Calculations with r2SCAN+D3(BJ), performed in the unnamed plane-wave code, are used to locate the biaxial strain in the (0001) plane at which Rh2O3 (R-3c) has a minimum direct gap of 1.003 eV, within 0.010 eV. Calculations are available only at the following settings: 0, +1, +2 and +3 %.

An initial run is made at +1 %, and it gives 1.166 eV. The result is too high. To learn which way the value moves, a second calculation is made at +2 %, which returns 1.091 eV. A linear estimate from the two most recent results points to roughly +3.2 %. The closest setting that can be used is +3 %, and it yields 0.998 eV. The value is acceptably close to 1.003 eV, and no further runs are required.